Which of 13 crystals that contain aluminium has an effective hole mass of 0.307 mₑ, within 0.040 mₑ? We calculate the effective hole mass with PBE in FLEUR, one candidate after another. We use crystal structures that were relaxed beforehand with PBEsol. The following table shows the band gap of each candidate, taken from earlier calculations.

| candidate | structure | band gap (eV) |
|---|---|---|
| AlP | zinc blende | 1.594 |
| Na2Al3AgO6 | C2/m | 2.188 |
| Al4GaInP6 | P3m1 | 1.182 |
| Al2GaAs3 | I-4m2 | 1.297 |
| Al2Ga3InN6 | P31m | 2.142 |
| AlGaSbP | Pmm2 | 0.299 |
| Al3GaSb2As2 | Cmm2 | 0.462 |
| Y2ScAlO6 | P4/mmm | 2.445 |
| Sc2AlN3 | P2_1/m | 0.422 |
| Cs2LiAlH6 | Fm-3m | 2.285 |
| Al4Sb3As | P-43m | 0.805 |
| BaTaAlPbO6 | F-43m | 3.409 |
| LuAlO3 | P6_3/mmc | 3.543 |

For crystals that contain aluminium, earlier results link a larger band gap to a mostly larger effective hole mass, and the search relies on this link. The first candidate is LuAlO3, and its effective hole mass comes out as 1.180 mₑ. Since the result is too high, the next candidate has a smaller band gap. We choose Al4GaInP6 (1.182 eV) and obtain 0.379 mₑ. Drawing a straight line through the two latest results, we expect the target at a band gap of about 0.970 eV. We take Al4Sb3As, at 0.805 eV the closest left, and obtain 0.183 mₑ. None of the untried candidates has a band gap between 0.805 eV and 1.182 eV, the range in which the results so far and the search rule place the wanted crystal. The search therefore ends after three runs without finding it. The closest value belongs to Al4GaInP6, at 0.379 mₑ.